Which of 13 crystals that contain arsenic has an effective electron mass of 1.11 mₑ, to within 0.01 mₑ? To answer this, the effective electron mass is calculated for one candidate at a time, with mBJ in VASP. The calculations use structures that had previously been relaxed with r2SCAN.

The following table shows the minimum direct gap of the candidates, as found in earlier calculations.

| candidate | structure | minimum direct gap (eV) |
|---|---|---|
| Al3Sb2As | Imm2 | 1.8 |
| MgSiAs2 | I-42d | 1.9 |
| Al2GaSb2As | Imm2 | 1.3 |
| InAs | zinc blende | 0.5 |
| Al2GaB2As5 | Imm2 | 1.0 |
| Al8Sb6AsP | Amm2 | 1.4 |
| Al4As3P | R3m | 2.8 |
| Bi3AsTe5Se | Cm | 0.8 |
| AlGa2As3 | Cm | 1.7 |
| Al4AsP3 | I-42m | 2.3 |
| Al4As3P | I-42m | 2.2 |
| Na4HgAs2 | R-3m | 1.8 |
| InAsS4 | I-4 | 3.2 |

Among crystals that contain arsenic, a larger minimum direct gap has mostly gone together with a larger effective electron mass in earlier results, and this is used to choose among the candidates.

For the first candidate, InAs, the effective electron mass comes out at 0.04 mₑ.

As the result lies below the target, the next choice is InAsS4, with a larger minimum direct gap of 3.2 eV. It gives 1.11 mₑ.

This crystal is therefore the one we were looking for, and no further candidates need checking.